At what strain along [0001] under uniaxial stress does the mean nearest-neighbour distance of CuScO2 (R-3m) come to 1.902 Å, within a tolerance of 0.002 Å? Calculations with PBEsol in VASP are used to find out. For this question the available runs cover -1.2, 0, +1.2 and +2.4 % only.

The search begins at 0 %, where the result is 1.890 Å. Given that stretching a crystal usually moves its atoms apart, a result that is too low calls for a move toward +1.2 %. The run there gives 1.901 Å. The result lies within the allowed deviation from the target, so the search ends after two runs.